**Finding the right minimum direct gap among crystals of three elements**

Which of 14 crystals of three elements had a minimum direct gap of 0.739 eV, within 0.100 eV? The minimum direct gap was calculated for one candidate at a time with PBEsol in the unnamed plane-wave code. Previous calculations supplied the starting point, namely the formation energy of each candidate, listed here.

| candidate | structure | formation energy (eV/atom) |
|---|---|---|
| W2MoO9 | Cmmm | −2.085 |
| GaIn3O6 | R3 | −1.681 |
| Ca2Ge3O8 | C2/m | −2.268 |
| Ga4As3P | Amm2 | −0.331 |
| Cs2SiF6 | Fm-3m | −3.215 |
| Bi2SeO6 | Ccce | −1.079 |
| MgPb2S3 | P-3m1 | −0.822 |
| Lu2SnTe | I-42d | −0.328 |
| Zn5Se4S | R3m | −0.694 |
| ScIn3N4 | P-43m | −0.406 |
| Bi4SeS5 | P2_1/m | −0.400 |
| Si4SnC5 | R3m | 0.043 |
| SnPbTe2 | R-3m | −0.331 |
| SiGeO4 | I4_1md | −2.241 |

Among crystals of three elements, a higher formation energy had mostly gone together with a smaller minimum direct gap in earlier results. The search made use of this. The search began with W2MoO9, which gave 1.010 eV. Too high, and the search moved to a higher formation energy, choosing Bi2SeO6 (−1.079 eV/atom), which gave 2.176 eV. The value for Bi2SeO6 ended up further from the target, so the formation energy evidently did not settle everything. The search proceeded. With the result too high, the next pick was Lu2SnTe, whose formation energy was higher at −0.328 eV/atom. It gave 0.291 eV. Joining the last two results with a straight line suggested a formation energy near −0.506 eV/atom. ScIn3N4, at −0.406 eV/atom, was the nearest remaining choice and gave 1.133 eV. That was too high, so the next candidate had a higher formation energy: Ga4As3P, with −0.331 eV/atom. It gave 0.697 eV. That was close enough to 0.739 eV, so this crystal was the one the search had been looking for. It took five runs.